Matching a target minimum direct gap within a set of crystals that contain magnesium

This search examines 14 crystals that contain magnesium for a minimum direct gap of 6.942 eV, with a tolerance of 0.200 eV. Each candidate is calculated individually with LDA, using FLEUR. All structures were first relaxed using r2SCAN, and the present calculations were performed on these relaxed structures.

Known values of the mean atomic mass are listed for each candidate in the table below.

<table>
<tr><th>candidate</th><th>structure</th><th>mean atomic mass (u)</th></tr>
<tr><td>MgSnAs2</td><td>I-42d</td><td>73.21</td></tr>
<tr><td>CaMgBiF</td><td>P4/nmm</td><td>73.09</td></tr>
<tr><td>MgO</td><td>P4_2/mnm</td><td>20.15</td></tr>
<tr><td>Mg2Cd4Se3S3</td><td>P3m1</td><td>69.28</td></tr>
<tr><td>MgZn3Cl8</td><td>Immm</td><td>42.00</td></tr>
<tr><td>NaLiMg2F6</td><td>Amm2</td><td>19.25</td></tr>
<tr><td>CsKMgSe2</td><td>P-4m2</td><td>70.85</td></tr>
<tr><td>Sr2MgTeO6</td><td>Fm-3m</td><td>42.31</td></tr>
<tr><td>Mg5Te3Se2</td><td>C2/m</td><td>66.23</td></tr>
<tr><td>MgGeAs2</td><td>I-42d</td><td>61.69</td></tr>
<tr><td>MgO</td><td>rock salt</td><td>20.15</td></tr>
<tr><td>MgS</td><td>wurtzite</td><td>28.18</td></tr>
<tr><td>MgTe</td><td>zinc blende</td><td>75.95</td></tr>
<tr><td>MgTiO3</td><td>R-3</td><td>24.03</td></tr>
</table>

Among crystals that contain magnesium, a higher mean atomic mass has in earlier results mostly gone with a smaller minimum direct gap, and the selection is guided accordingly. The first calculation, for MgSnAs2, gives 0.357 eV. This is too low, so a crystal with a lower mean atomic mass is taken next. The choice is NaLiMg2F6, with a mean atomic mass of 19.25 u, and it gives 6.899 eV. This result matches the target within the tolerance, so the crystal is the one being looked for. The search required two runs.